This section determines, by calculation with r2SCAN in the unnamed code, the pressure that gives Pd (fcc) a density of 11.884 g/cm³ to within 0.030 g/cm³. At settings other than 0, 2, 4, 6 and 8 GPa, no runs could be done.

A first run is made at 0 GPa. It gives 11.832 g/cm³. It is known that pressure raises the density. With the current value too low, the search therefore moves to 2 GPa, where the result is 11.959 g/cm³. The search ends without a setting that satisfies the tolerance. The results for 0 GPa and 2 GPa, which are neighbours in the available range, enclose the target of 11.884 g/cm³. The closer one belongs to 0 GPa and equals 11.832 g/cm³. The linear estimate for the target is 0.8 GPa.